### Picking a crystal by its minimum direct gap from crystals that contain sulfur

To find which of 13 crystals that contain sulfur has a minimum direct gap of 6.02 eV, within 0.20 eV, we run PW91 calculations in VASP on one candidate at a time. The structures themselves were relaxed with PBEsol, not with the method used for the values. Here are the candidates with their known mean atomic mass:

| candidate | structure | mean atomic mass (u) |
|---|---|---|
| CaSO4 | Pmn2_1 | 22.69 |
| Zr4SO7 | Pmm2 | 42.41 |
| ScZn2CuS4 | I-42m | 45.94 |
| Zn2AlCuS4 | I-42m | 43.69 |
| HgSO4 | Pmn2_1 | 49.44 |
| Zn5CdTe5S | P3m1 | 92.45 |
| LiAgP2S6 | C2 | 36.91 |
| WS3 | P4/ncc | 70.00 |
| CdPb2SeS2 | P-3m1 | 111.65 |
| NaS | P-62m | 27.52 |
| MgHg2SeS2 | I-4m2 | 94.76 |
| NaS | P6_3/mmc | 27.52 |
| Al2CS | R3m | 24.51 |

Earlier results for crystals that contain sulfur show that those with a higher mean atomic mass mostly have a smaller minimum direct gap. We use this to guide the choice.

Starting with NaS (P6_3/mmc), we get a minimum direct gap of 1.30 eV.

The result is below the target, so we move to a lower mean atomic mass. The crystal CaSO4 (Pmn2_1), at 22.69 u, gives 6.42 eV.

This lies above the target. A crystal with a higher mean atomic mass comes next, namely Al2CS (24.51 u), and the result is 1.78 eV.

After three runs, we stop. The results and the search rule point to a mean atomic mass between 22.69 u and 24.51 u for the wanted crystal. No candidate left untried has a value there. The nearest we found was 6.42 eV, for CaSO4 (Pmn2_1).